## Finding the biaxial strain in the (001) plane for a target band gap in LiCl (rock salt)

At which biaxial strain in the (001) plane does the band gap of LiCl (rock salt) come to 5.99 eV? The answer is found by calculations with PBEsol in GPAW with local orbitals. A deviation of up to 0.02 eV is accepted. Only the settings 0, +1.2, +2.4 and +3.6 % are available for runs.

The starting setting is +1.2 %. The calculated value there is 6.22 eV. Since the value is too high, the setting has to change. Which way to change it is unknown after one run. The run at 0 % gives 6.33 eV. A straight line through the last two runs reaches the target at about +3.7 %. The nearest available setting is +3.6 %. The run at +3.6 % gives 5.99 eV. This meets the tolerance. The workflow ends the search.

The runs described above are listed below in chronological order.

```
strain (%),band gap (eV)
1.2,6.22
0,6.33
3.6,5.99
```